Pressure as a route to a target lattice parameter a in SeC (Pnma)

The pressure is varied until the lattice parameter a of SeC (Pnma) comes to 7.863 Å, within 0.020 Å. The runs use r2SCAN+D3(BJ) in the unnamed code. A run can be set up at 0, 0.5, 1 and 1.5 GPa, but not at any other setting.

At 0 GPa, the first value is 8.025 Å.

The current result is too high, and pressure usually shortens the lattice parameters. The search therefore continues with 1 GPa, which gives 7.732 Å.

A straight line through the last two points crosses the target at about 0.55 GPa. Of the available settings, 0.5 GPa is nearest. It gives 7.859 Å.

This is within the tolerance. The search is complete.

The runs above are gathered in one table, in the order of calculation.

<table>
<tr><th>pressure (GPa)</th><th>a (Å)</th></tr>
<tr><td>0</td><td>8.025</td></tr>
<tr><td>1</td><td>7.732</td></tr>
<tr><td>0.5</td><td>7.859</td></tr>
</table>